### Search among films that contain strontium for a wanted surface energy

Calculations with PBE (unnamed code) were run on one candidate after the other to find which of 11 films that contain strontium has a surface energy of 0.58 J/m², with a tolerance of 0.03 J/m².

Each candidate's mean nearest-neighbour distance has been obtained in earlier calculations. The values are summarised in the following table.

| candidate | crystal structure | film | mean nearest-neighbour distance (Å) |
|---|---|---|---|
| SrClF(100) | P4/nmm | 4.2 Å | 2.583 |
| Sr3Hg2(100) | P4/mbm | 13.7 Å | 3.378 |
| SrCaTi2O6(100) | I-42m | 8.2 Å | 1.997 |
| Sr2HfSnO6(100) | I4/m | 11.5 Å | 2.136 |
| Sr4PdPb(100) | Pmn2_1 | 5.3 Å | 3.081 |
| BaSrPt2Sb6(110) | Amm2 | 5.3 Å | 2.800 |
| SrAg2Hg(001) | Cmcm | 3.8 Å | 2.960 |
| SrCa5(100) | C2/m | 6.5 Å | 3.786 |
| Sr2CuO3(001) | Immm | 12.7 Å | 2.151 |
| SrEuO2(110) | P4/mmm | 10.3 Å | 2.466 |
| Sr2ZrHfO6(100) | I4/m | 11.6 Å | 2.132 |

The choice of candidates was guided by earlier results for films that contain strontium, in which those with a larger mean nearest-neighbour distance mostly show a lower surface energy.

The first candidate is SrClF(100), with a calculated surface energy of 0.22 J/m². Since the value is below the target, the next choice is SrCaTi2O6(100), whose mean nearest-neighbour distance is smaller at 1.997 Å. The result is 0.88 J/m². Next, Sr2CuO3(001) is chosen, since its mean nearest-neighbour distance of 2.151 Å lies nearest to 2.263 Å, where a straight line through the last two results meets the target. It gives 0.59 J/m². This matches 0.58 J/m² within the tolerance, and the search ends with this crystal.